# Which of the sheets that contain palladium has the wanted density of states near the Fermi level

This record follows a search through 9 sheets that contain palladium for a density of states near the Fermi level of 0.407 states/eV per atom, within 0.010 states/eV per atom. Each candidate is calculated in turn with PBE+D3(BJ), using VASP 6.6.1.

The table below lists the mean nearest-neighbour distance of each candidate, taken from earlier calculations.

| candidate | form | mean nearest-neighbour distance (Å) |
|---|---|---|
| AlPd4RuI2 | single layer | 2.7110 |
| PdPtAsI | 2 layers | 2.5573 |
| TaNbPdSe6 | single layer | 2.5332 |
| Ta2PdSe4S2 | single layer | 2.4649 |
| Ta2PdSe3S3 | 2 layers | 2.4478 |
| Nb2PdS3O3 | single layer | 2.1666 |
| TaNbPdS6 | 2 layers | 2.4008 |
| TiPdMoS6 | 2 layers | 2.3790 |
| Nb2PdSe3S3 | 2 layers | 2.4602 |

For sheets that contain palladium, earlier results suggest that a larger mean nearest-neighbour distance usually comes with a higher density of states near the Fermi level, and the search follows this.

1. For the first candidate, AlPd4RuI2, the density of states near the Fermi level comes out as 0.856 states/eV per atom.
2. The value is too high, which points to a smaller mean nearest-neighbour distance. The next choice, Ta2PdSe3S3 at 2.4478 Å, yields 0.148 states/eV per atom.
3. A straight line through the last two results puts the target at a mean nearest-neighbour distance of about 2.5441 Å. Of the remaining candidates, TaNbPdSe6 comes nearest (2.5332 Å), and it gives 0.181 states/eV per atom.
4. Too low. Moving to a larger mean nearest-neighbour distance, the search takes PdPtAsI, at 2.5573 Å, which returns 0.412 states/eV per atom.

That matches the target of 0.407 states/eV per atom, so this crystal is the one sought.